Find which of 12 crystals that contain phosphorus has a mean nearest-neighbour distance within 0.0300 Å of 1.6896 Å. Each candidate is calculated in turn, using LDA in the unnamed plane-wave code. Each candidate's mean atomic mass is already available and is listed here.

| candidate | structure | mean atomic mass (u) |
|---|---|---|
| Hg6As3P | R-3m | 145.93 |
| Ti2GaP3 | P-6m2 | 43.06 |
| Ga2In3As2P3 | Imm2 | 72.67 |
| Ga3BSbP3 | Pmm2 | 54.33 |
| B2PN | Cm | 16.65 |
| B4Sb3P | P-43m | 54.94 |
| Cu2Ag2PF | P4mm | 65.47 |
| Al2SbP3 | P3m1 | 44.77 |
| B4P3N | Cm | 18.77 |
| Ga2In2Sb3P | P-42m | 95.67 |
| Ga2AsP | P-4m2 | 61.34 |
| EuRu4P12 | Im-3 | 54.58 |

We are guided by earlier results for crystals that contain phosphorus: where the mean atomic mass is higher, the mean nearest-neighbour distance is mostly larger as well.

The first candidate is EuRu4P12. Its mean nearest-neighbour distance comes out at 2.3297 Å. Above target, so the next candidate has a lower mean atomic mass. This is B2PN, at 16.65 u, giving 1.6806 Å. We have found the crystal matching 1.6896 Å, after two runs.